Which biaxial strain in the (001) plane brings the mean nearest-neighbour distance of Al2InN3 (Cmc2_1) to 1.9322 Å within 0.0020 Å? PBE runs in VASP 6.6.1 decide it. The settings are limited to -1.5, 0, +1.5 and +3 %.

Beginning at 0 %: 1.9502 Å.

Stretching a crystal usually moves its atoms apart. With the value too high, this points to -1.5 %, which gives 1.9328 Å.

Done: -1.5 % gives 1.9328 Å, close enough to 1.9322 Å, in two runs.